The question here is at which share of V replaced by W the density of VIr (Cmmm) reaches 18.123 g/cm³, within 0.300 g/cm³, and we answer it with HSE06 calculations in the unnamed plane-wave code. Only the settings 0, 25, 50, 75 and 100 % are available for runs, so the search is limited to these.

At 100 %, the first calculation yields 20.921 g/cm³. Since the extreme setting we began with gave a value that was too high, the search could only proceed in one direction. Running 75 % next gave 19.496 g/cm³. The linear estimate from the last two runs is about 51 %. The closest setting we can use is 50 %, which yields 18.102 g/cm³. This meets the tolerance, and the search is finished.